### Which pressure gives the target volume per atom for Pb2TeS (P4/nmm)

I searched for the pressure that gave Pb2TeS (P4/nmm) a volume per atom of 31.02 Å³ within 0.10 Å³, calculating each setting with r2SCAN in VASP. The calculations could only be run at 0, 1.5, 3 and 4.5 GPa.

My first run was at 4.5 GPa. It gave 28.59 Å³. With the result too low, I used the fact that pressure lowers the volume per atom to pick the side of the next step. 1.5 GPa gave 30.06 Å³. Drawing a straight line through the last two results put the target at roughly −0.5 GPa, so I ran the closest available setting, 0 GPa. It gave 30.97 Å³. That was within the tolerance of the target, so the search stopped there.